**Finding the pressure that gives SiC (zinc blende) the wanted lattice parameter a**

Which pressure gives SiC (zinc blende) a lattice parameter a of 4.331 Å, within 0.002 Å? Calculations with PBEsol in Quantum ESPRESSO settle this. Only 0, 2, 4 and 8 GPa are available as settings for the runs.

Starting at 2 GPa, we obtain 4.343 Å.

So far the result is too high. We know that pressure usually shortens the lattice parameters, so the next run uses 4 GPa and gives 4.331 Å. This meets the target of 4.331 Å within the tolerance, which ends the search after two runs.